## Which strain along [11-20] under uniaxial stress gives the target uniaxial stress for W3MoSe6S2 (P3m1)

The question was at which strain along [11-20] under uniaxial stress the uniaxial stress of W3MoSe6S2 (P3m1) reached 3.42 GPa, within 0.40 GPa. I answered it with calculations using PBE+D3(BJ) in GPAW 26.7.0. Only the settings -2.4, -1.2, +1.2 and +2.4 % were available for runs, so I could not check anything in between.

My first run was at −1.2 %. It gave −2.54 GPa. Since more stretching needs more tensile stress and the current value was too low, the next run went to +2.4 %. That run gave 4.35 GPa.

The target lay between the results at −1.2 % and +2.4 %, so the next run was at +1.2 %, between the two. It gave 2.29 GPa. The target of 3.42 GPa could not be reached with the available settings. It sat between the results for the adjacent settings +1.2 % and +2.4 %, neither of which was within the tolerance. +2.4 % was the closer one, at 4.35 GPa, and linear interpolation suggested about +1.9 %.